The goal is a uniaxial stress of -6.133 GPa for SiC (Imm2), with a tolerance of 0.600 GPa. We vary the strain along [010] under uniaxial stress and calculate each case with PBEsol in Quantum ESPRESSO. Runs can only be made at -1.5, -0.75, +0.75 and +1.5 %.

Our first run is at +1.5 %. It yields 5.753 GPa. Here the result is too high. Since more stretching needs more tensile stress, we can tell where to look rather than guess. The next run uses +0.75 %, and it yields 2.896 GPa.

The last two runs define a straight line. It meets the target at about -1.62 %, so we take the nearest setting, -1.5 %. The result is -5.974 GPa. That value is near enough to the target, so we stop after three runs.

Here are all the runs from this text, set out in order. The first row is the first run made.

| strain (%) | uniaxial stress (GPa) |
|---|---|
| 1.5 | 5.753 |
| 0.75 | 2.896 |
| -1.5 | -5.974 |